For SiGeO4 (Cc), the aim is a volume per atom of 15.228 Å³, within 0.040 Å³. The question is what biaxial strain in the (100) plane gets there, and PET-MAD-S 1.6 calculations in UPET 0.3.1 answer it. Here the choice is restricted: a run can be set up at -1, 0, +1 and +2 %, but nowhere else.

Starting at 0 %, the calculation gives 14.708 Å³. The result so far is too low, and physics points the way: stretching a crystal usually gives it more volume. Moving accordingly to +2 % gives 15.248 Å³. This lands close enough to the target of 15.228 Å³, and the search stops there.